Share of Si replaced by Ge and the density of W2MoSi6 (C222)

Calculations with PET-MAD-S 1.6 in UPET are used to identify the share of Si replaced by Ge that brings the density of W2MoSi6 (C222) to 8.8 g/cm³, within 0.1 g/cm³. The set of permitted settings comprises 0, 16.7, 50, 83.3 and 100 % and nothing beyond these.

The starting point is 50 %, which gives 10.0 g/cm³.

The result lies above the target. Since one run alone does not show which way to go, a further calculation follows at 83.3 %. It yields 10.8 g/cm³.

A straight line fitted to the last two values meets the target at approximately 0 %. The run at 0 %, the setting closest to this estimate, returns 8.8 g/cm³.

The value falls within the accepted tolerance, which brings the search to an end after three runs.